For WMoN2 (P3m1), we search for the biaxial strain in the (0001) plane that brings the density to 10.94 g/cm³, allowing a deviation of 0.02 g/cm³. All runs use PBE in Quantum ESPRESSO. Only the following settings are available for runs: -1.2, 0, +1.2 and +2.4 %.

We begin at 0 % and obtain 10.78 g/cm³.

At this stage the value is too low. Physics helps with the next step: stretching a crystal usually lowers its density. We therefore choose -1.2 %, which gives 10.95 g/cm³. This result is close enough to the target of 10.94 g/cm³, and we stop here after two runs.